Which of the crystals with the rock-salt structure that contain oxygen has the wanted density of states near the Fermi level

This entry searches 8 crystals with the rock-salt structure that contain oxygen for one whose density of states near the Fermi level is 0.434 states/eV per atom to within 0.030 states/eV per atom. Candidates are calculated one after another with LDA, using CP2K 2026.2. Earlier calculations have already provided the mean nearest-neighbour distance of every candidate, summarised in the table that follows.

| candidate | mean nearest-neighbour distance (Å) |
|---|---|
| ZrO | 2.2483 |
| CoO | 2.0640 |
| MnO | 2.1374 |
| NiO | 2.0220 |
| FeO | 2.0963 |
| CuO | 2.0743 |
| CdO | 2.3343 |
| VO | 2.0456 |

Earlier results for crystals with the rock-salt structure that contain oxygen point to a tendency for the density of states near the Fermi level to be lower when the mean nearest-neighbour distance is larger, and the search makes use of this.

1. The calculation for CdO, the first candidate, yields a density of states near the Fermi level of 0.228 states/eV per atom.
2. That is too low, so a crystal with a smaller mean nearest-neighbour distance is chosen next: ZrO, whose mean nearest-neighbour distance is 2.2483 Å. It gives 0.421 states/eV per atom.

The value is close enough to the target of 0.434 states/eV per atom, so the search ends with this crystal.